The aim is to find, among 13 films with (100) faces, one with a band gap of 1.4 eV (tolerance 0.1 eV). Candidates are calculated one by one using LDA in VASP.

The candidates and their mean nearest-neighbour distances, as obtained in earlier calculations, are as follows:

```
candidate      crystal structure                    film  mean nearest-neighbour distance (Å)
CoRh(100)                   Pmmn                   9.1 Å                               2.4397
HfO2(100)               P4_2/nmc                   8.8 Å                               2.0325
HfSnO4(100)                 Cmmm                  10.1 Å                               2.0047
MgGeN2(100)               Pna2_1                  10.9 Å                               1.8530
ScIn3Te4(100)                  –  8 Å, Te at the surface                               2.9106
TiNb2Al9(100)               C2/m                  13.6 Å                               2.6554
CO2(100)                P4_12_12                   9.9 Å                               1.3169
W4P3C(100)                     –  11 Å, C at the surface                               2.3217
LaLuO3(100)                 Pnma                   5.9 Å                               2.1239
Al5In2(100)                 C2/m                  13.4 Å                               2.7951
TiO2(100)                   Pbcn                   9.0 Å                               1.8345
FeCoNi(100)                 C2/m                  17.8 Å                               2.3904
AlNi2Bi(100)              Pmn2_1                   3.9 Å                               2.3515
```

The choice was guided by earlier results for films with (100) faces: where the mean nearest-neighbour distance is larger, the band gap is mostly smaller.

The search begins with TiNb2Al9(100), whose band gap comes out at 0.0 eV.

To bring the value up, a candidate with a smaller mean nearest-neighbour distance is needed. W4P3C(100), whose mean nearest-neighbour distance is 2.3217 Å, gives 0.0 eV.

As the result falls short of the target, the next candidate has a smaller mean nearest-neighbour distance. MgGeN2(100) (1.8530 Å) yields 1.4 eV.

This crystal is therefore the one sought, and the search ends here.